NiCu (P4/mmm): finding the thickness of a film with (110) faces that gives a chosen mean nearest-neighbour distance

At which thickness of a film with (110) faces does the mean nearest-neighbour distance of NiCu (P4/mmm) come to 2.5077 Å, within 0.0030 Å? I answered this with BLYP calculations in SIESTA 5.4.2. Runs can be done at 3.5, 7.1, 10.6 and 14.2 Å and at no other setting.

I started at 7.1 Å, which gave 2.4882 Å.

The value is too low, and one run alone does not show the direction. A second run at 3.5 Å gave 2.4468 Å.

This took the value further from the target. I went the other way, to 14.2 Å, and got 2.5150 Å.

Since the target falls between the runs at 7.1 Å and 14.2 Å, I chose 10.6 Å, between the two. It gave 2.5070 Å.

Since this lies within the tolerance, no further runs were needed. The search took four runs in total.

For reference, here are all of these runs in the order they were carried out.

\begin{tabular}{lr}
\hline
thickness (Å) & mean nearest-neighbour distance (Å) \\
\hline
7.1 & 2.4882 \\
3.5 & 2.4468 \\
14.2 & 2.5150 \\
10.6 & 2.5070 \\
\hline
\end{tabular}